**Finding the pressure that gives AlGaCoPd (P4mm) the wanted lattice parameter c**

We want the pressure at which AlGaCoPd (P4mm) has a lattice parameter c of 6.1485 Å, within 0.0030 Å. The calculations for this are done with PBEsol in VASP. One practical point before we go on: calculations can be done only at 0, 2, 4, 6 and 8 GPa.

The calculation at 4 GPa comes first and gives 6.1302 Å. So far the value is too low. Here some physics helps: pressure usually shortens the lattice parameters. Following that, we try 0 GPa and get 6.1647 Å. The linear estimate from the last two runs is about 1.9 GPa. The closest setting we can use is 2 GPa, which gives 6.1476 Å. This falls within the tolerance, so the search is finished.